At which biaxial strain in the (10-10) plane does the volume per atom of ZrNb5N6 (R32) come to 11.548 Å³, within 0.040 Å³? We answer this with r2SCAN calculations in VASP. Runs are available at 0, +1.5, +3 and +4.5 % and at no other setting.

The search begins at 0 %, which gives 10.864 Å³.

With the value too low, the study turns to the side that the physics favours, because stretching a crystal usually gives it more volume. It runs +1.5 % and obtains 11.091 Å³.

Drawing a straight line through the last two results places the target near +4.5 %. We take +4.5 %, the nearest setting we can use, and obtain 11.571 Å³.

With this the search reaches 11.548 Å³ within the tolerance and stops.

The following table records all runs of this study in the sequence in which we perform them.

| strain (%) | volume per atom (Å³) |
|---|---|
| 0 | 10.864 |
| 1.5 | 11.091 |
| 4.5 | 11.571 |